**The shear modulus of crystals of space group P4mm and the search for a set value**

Goal: a shear modulus of 8 GPa, within 2 GPa. Candidates: 12 crystals of space group P4mm. Method: PET-MAD-S 1.6 in UPET, one candidate per run. Earlier calculations give the volume per atom of each candidate:

```
candidate  volume per atom (Å³)
TiTaAlRh                 15.552
LaYPt4Ge4                18.956
TiTaGe2                  16.602
NbCuPtRu                 14.748
Th2BrN2Cl                20.611
YPd3Ge                   18.475
Ag3Au2Pd3                16.496
NaSr2SiI                 42.100
Cs2Na2PBr                35.147
Pb2BrClF2                21.599
Na2Mg2CS                 18.235
Ta3WMo4N4                12.274
```

Earlier results for crystals of space group P4mm give a useful rule. A larger volume per atom mostly comes with a lower shear modulus. So the volume per atom guides the choice.

1. We calculate LaYPt4Ge4 first. It gives 27 GPa.
2. This is too high. So the next crystal should have a larger volume per atom. We take Th2BrN2Cl, with volume per atom 20.611 Å³. It gives 40 GPa.
3. Th2BrN2Cl breaks the rule of thumb. Its result moved away from the target. Clearly volume per atom is not the only factor. We go on. Since the result is too high, we choose a crystal with a larger volume per atom. This is Pb2BrClF2, at 21.599 Å³. Its result is 19 GPa.
4. Too high. We move to a larger volume per atom and pick Cs2Na2PBr, whose volume per atom is 35.147 Å³. This gives 9 GPa.

This crystal meets the target of 8 GPa. The search ends after four runs.